**Search over biaxial strain in the (001) plane for a chosen band gap of Sr2P2CCl2 (C2/m)**

Question: at which biaxial strain in the (001) plane does the band gap of Sr2P2CCl2 (C2/m) reach 1.532 eV, within 0.005 eV? Answered with PBE calculations in GPAW 26.7.0. Only the settings -3, -2, -1 and 0 % are open for runs.

At 0 % the calculation gives 1.632 eV.

With the first run at one end of the range and its value too high, there is only one direction left to search. -1 % comes next and yields 1.598 eV.

The last two points put the target near -2.9 % on a straight line. Run at -3 %, the nearest available, gives 1.530 eV.

That lies close enough to the target of 1.532 eV, and the search stops here after three runs.